There are 12 films that contain arsenic to choose from. The target is an ionisation energy of 5.74 eV, with a tolerance of 0.06 eV. The candidates are calculated one after another with HSE06@PBE in GPAW. A relaxation with PBE was done first. The calculations here use the resulting structures. The next table shows one value per candidate. It is the band gap, taken from earlier calculations.

```
candidate          crystal structure                    film  band gap (eV)
Ga3As2P(010)                    Imm2                  18.0 Å          1.584
LiBeAs(100)                   P4/nmm                   9.4 Å          1.704
AlAs(110)                zinc blende                  18.2 Å          1.615
CaLiAs(10-10)                  P-62m                   6.2 Å          1.061
AlInAs2(11-20)                   R3m                   4.2 Å          2.409
CdSiAs2(110)                   I-42d                   8.5 Å          1.451
Al2AsP(11-20)                   P3m1                   6.0 Å          1.792
Al5B5As2N8(11-20)                  –  7 Å, As at the surface          2.424
AlIn2As2P(010)                    Cm                   8.4 Å          1.867
GaAs(10-10)                 wurtzite                  14.1 Å          1.243
Ga6As5P(010)                      Cm                  18.2 Å          1.459
Al2Ga2AsP3(010)                   Cm                   3.9 Å          2.807
```

Among films that contain arsenic, a larger band gap mostly goes with a higher ionisation energy. This is known from earlier results. It helps us choose the next candidate.

The search begins with Al2AsP(11-20). Its ionisation energy is 6.00 eV.

This result is too high. So the next candidate should have a smaller band gap. I chose AlAs(110), with a band gap of 1.615 eV. It gives 5.73 eV.

The result lies within the tolerance. This crystal is the answer, found after two runs.